At what biaxial strain in the (100) plane does the volume per atom of FeAsS (P2_1/c) come to 13.22 Å³, within 0.03 Å³? To answer this, we carried out LDA calculations with VASP 6.6.1. Only the settings -3, -2, -1 and 0 % are accessible in these calculations.

At 0 %, the first calculation yields 13.65 Å³. Our value is too high. We know that stretching a crystal usually gives it more volume, so the next setting to try is −1 %, and it yields 13.43 Å³. A straight line through the last two runs reaches the target at about −2.0 %. The nearest available setting is −2 %, which gives 13.21 Å³. This value is close enough to the target of 13.22 Å³, and no further runs are needed.

For reference, every run discussed so far is collected in the following table in the order it was made.

| strain (%) | volume per atom (Å³) |
|---|---|
| 0 | 13.65 |
| −1 | 13.43 |
| −2 | 13.21 |